The task is to find, among 11 crystals with the zinc-blende structure, one with a minimum direct gap of 1.86 eV (within 0.07 eV). Candidates are calculated one by one using PBE0 in PySCF 2.15.1. The structures come from an earlier relaxation with r2SCAN.

Already known for all candidates is the mean atomic mass, listed below.

| candidate | mean atomic mass (u) |
|---|---|
| CuBr | 71.72 |
| GaP | 50.35 |
| InI | 120.86 |
| LiBr | 43.42 |
| ZnSe | 72.18 |
| CdS | 72.23 |
| CdTe | 120.00 |
| InP | 72.90 |
| HgS | 116.33 |
| CdSe | 95.69 |
| AlAs | 50.95 |

We can use a trend seen before in crystals with the zinc-blende structure: a higher mean atomic mass mostly comes with a smaller minimum direct gap. It points to the next candidate.

The search opens with AlAs, whose minimum direct gap is 3.59 eV.

Since the result is too high, we turn to CdS, which has a higher mean atomic mass (72.23 u). It gives 2.61 eV.

Drawing a straight line through the last two results, the target should lie near a mean atomic mass of 88.52 u. The closest remaining candidate is CdSe (95.69 u), which gave 1.91 eV.

That fits the target of 1.86 eV. The crystal is found after three runs.